## Control of the band gap of PtO2 (CdI2 type) through the number of layers

At what number of layers does the band gap of PtO2 (CdI2 type) come to 1.370 eV, within 0.020 eV? Calculations with PBE+D3(BJ) in GPAW provide the answer. I could run the calculations only at the following settings: 1, 2, 3 and 5 layers.

I began at 2 layers, which gave 1.506 eV.

Too high a value and no indication of direction led to a second run, at 5 layers, which yielded 1.373 eV.

This falls within the tolerance, and the search was complete.